Searching crystals that contain tungsten for a chosen density

Here we look for a crystal with a density of 9.2 g/cm³, within 0.3 g/cm³, among 10 crystals that contain tungsten. One candidate at a time is calculated with r2SCAN using the unnamed plane-wave code.

As a starting point, the known mean atomic mass of every candidate is listed in the table below.

```
candidate      structure  mean atomic mass (u)
WC               WC type                 97.93
TaWSi2             P-6m2                105.24
WB                  Cmcm                 97.33
Cs2NbW2SbO12        C2/m                 57.79
Nb3W5                R32                149.74
WMoC                 R3m                 97.27
Ta2WMo3           P4/mmm                138.93
W3Mo          Cu3Au type                161.87
GaWB                Cmcm                 88.12
Co2WMo              Cmmm                 99.41
```

What do earlier results for crystals that contain tungsten tell us? Mostly, a higher mean atomic mass goes together with a higher density, and we will let this guide the choice.

First on the list is WC, which gives a density of 15.6 g/cm³. The value lies above the target. A crystal with a lower mean atomic mass is therefore next: Cs2NbW2SbO12, whose mean atomic mass is 57.79 u. It gives 6.2 g/cm³. That falls short, so the next candidate is GaWB, with a higher mean atomic mass of 88.12 u. Its result is 12.6 g/cm³. After three runs, it is time to take stock. The rule behind the search, together with the results we have, places the wanted mean atomic mass between 57.79 u and 88.12 u. No candidate that is still untried lies in that range. Of everything computed, Cs2NbW2SbO12 came nearest, at 6.2 g/cm³.